Target: a density of 6.829 g/cm³ for Zr3CN2 (C2/m), with a tolerance of 0.005 g/cm³. We vary the strain along [100] under uniaxial stress and calculate each case with PBE in CP2K 2026.2. Any run has to use one of 0, +1, +2 and +3 %. Settings in between are not available.

Starting from +1 %, we obtain 6.867 g/cm³. We are too high at the moment. We know that stretching a crystal usually lowers its density. That points to +3 %, which gives 6.793 g/cm³. The linear estimate from the last two runs is about +2.0 %. The nearest setting we can use is +2 %: 6.830 g/cm³. That is inside the tolerance. No further runs are needed.